# Screening of films that contain silicon for a target ionisation energy

Which of 9 films that contain silicon has an ionisation energy of 4.92 eV, within 0.10 eV? Candidates are calculated one after another with PBEsol+D3(BJ), run in GPAW. The crystal structures had been relaxed with a different method, PBE, before these calculations.

Earlier calculations give the following values of band gap for the candidates.

```
candidate      crystal structure                   film  band gap (eV)
SnSiO4(010)                 Cmmm                  6.5 Å          1.529
SiS2(110)                  I-42d                 12.0 Å          2.435
SiC(10-10)                P6_3mc        8.0 Å, H-capped          2.718
ZnSiN2(11-20)                R3m                  9.2 Å          1.123
SiO2(0001)                P3_221                  7.4 Å          3.528
SiGeO4(100)                 Cmmm                 12.3 Å          2.358
MgSiO3(001)                 C2/c                  9.9 Å          2.824
Si2SO3(100)                    –  8 Å, S at the surface          0.587
SiPbC2(11-20)                R3m                  3.4 Å          0.614
```

The choice was guided by earlier results for films that contain silicon: where the band gap is larger, the ionisation energy is mostly higher as well.

MgSiO3(001) is calculated first. Its ionisation energy comes out as 6.19 eV. Above target, so the next candidate has a smaller band gap: SnSiO4(010) at 1.529 eV, giving 7.57 eV. For SnSiO4(010), the result went the wrong way, contrary to expectation from the band gap. Other factors evidently play a part. The search is continued. Since the last value exceeds the target, a candidate with a smaller band gap is chosen. SiPbC2(11-20) (0.614 eV) gives 4.93 eV. This crystal matches the target, so the search is stopped. Total: three runs.